A target minimum direct gap among crystals that contain tin

Among 9 crystals that contain tin, we looked for one with a minimum direct gap of 1.0 eV, allowing 0.1 eV, and evaluated the candidates one by one with PBE+D3 in CP2K 2026.2. The geometries used here come from earlier relaxations with PBEsol. For each candidate the mean atomic mass was known beforehand, as the table shows.

```
candidate          mean atomic mass (u)
Cd2SnO4 (Pbam)                     58.2
Si3SnO8 (Immm)                     27.6
CsRbSn2Pb2O7 (P3)                  75.6
Cd4Si2GeSnN8 (P1)                  50.6
BaSnO3 (Imma)                      60.8
SnTeO4 (Cmmm)                      51.7
GeSnO4 (Cmmm)                      42.6
Si3SnO8 (R3m)                      27.6
SiGe2SnO8 (Pm)                     35.0
```

Earlier results for crystals that contain tin show that those with a higher mean atomic mass mostly have a smaller minimum direct gap, which guides the choice among these candidates.

1. For SiGe2SnO8, the first candidate, the minimum direct gap is 1.6 eV.
2. The value is above the target, and the next candidate therefore has a higher mean atomic mass. For GeSnO4, with 42.6 u, the result is 1.0 eV.

With this the target of 1.0 eV is met within the tolerance, and this crystal is the answer.